Goal: find the pressure at which the change in volume per atom of Co4Ni5Cu3 (Pmm2) reaches -7.442 %, within 0.300 %. We run SevenNet-0 calculations in SevenNet 0.13.0. The setup allows runs at 5, 10, 15 and 20 GPa and at no other settings.

First run at 20 GPa: -9.278 %.

At the extreme setting tried first, the value is too low, so only one direction is open. The next run takes 10 GPa and returns -5.309 %.

From the last two runs a straight line gives roughly 15.4 GPa. We take 15 GPa as the nearest setting. Result: -7.448 %.

The result falls within the tolerance, and the search ends.